Which of 13 crystals of three elements has a longitudinal speed of sound of 5.7 km/s, within 0.1 km/s? To answer this, PBEsol calculations are run in Quantum ESPRESSO on one candidate after another. The following table collects the volume per atom of every candidate, taken from earlier calculations.

```
candidate              volume per atom (Å³)
Mg3PbSe4 (P-43m)                     29.040
AgHF2 (R-3m)                         13.923
SrCu2Si2 (I4/mmm)                    16.787
Sc3ZrRu4 (Im-3m)                     16.071
Ca3AsI3 (Pm-3m)                      33.063
MgAl2Se4 (spinel)                    22.073
ZrRhAs (half-Heusler)                18.320
AlIn2P3 (I-4m2)                      23.546
Na4H3Cl (Pm-3m)                      17.246
ScIn3N4 (Pm-3m)                      12.204
YInAg2 (Heusler)                     20.324
Sr3CaTe4 (Pm-3m)                     34.916
Al3P2N (I-4m2)                       16.424
```

Among crystals of three elements, earlier results show that those with a larger volume per atom mostly have a lower longitudinal speed of sound. This trend guided the choice of candidates. The first calculation is made for Al3P2N and gives 8.3 km/s. This is too high, so a crystal with a larger volume per atom is tried next: Mg3PbSe4, whose volume per atom is 29.040 Å³. It gives 3.4 km/s. The last two results define a straight line that reaches the target at a volume per atom of about 23.118 Å³. Of the candidates not yet calculated, AlIn2P3 (23.546 Å³) is closest, and its result is 5.4 km/s. A straight line through the last two results puts the target at a volume per atom of about 22.722 Å³. Of the remaining candidates, MgAl2Se4 comes nearest, with 22.073 Å³, and it gives 5.0 km/s. The calculation for MgAl2Se4 departs from the expected trend and moves away from the target. This indicates that other factors besides the volume per atom play a part. The search continues with the remaining candidates. Since the result lies below the target, the next candidate should have a smaller volume per atom. This is ZrRhAs, with 18.320 Å³, and its calculation gives 5.5 km/s. A linear estimate from the two most recent results places the target near a volume per atom of 16.819 Å³. Among the crystals left, SrCu2Si2, with 16.787 Å³, is closest and yields 5.8 km/s. This crystal is therefore the one that was sought, found after six runs.